Here is the question. At which pressure does the volume per atom of Ru4SiGe (P-6m2) reach 13.517 Å³, within 0.010 Å³? We answer it with MACE-MPA-0 calculations in MACE. Nothing between the listed points is computed. The available settings are 0, 2, 4 and 6 GPa.

First try: 2 GPa. That gives 13.616 Å³.

Right now we are too high. From physics, pressure lowers the volume per atom. So the next run should use 4 GPa. That run gives 13.523 Å³. That is close enough to the target. The search took two runs.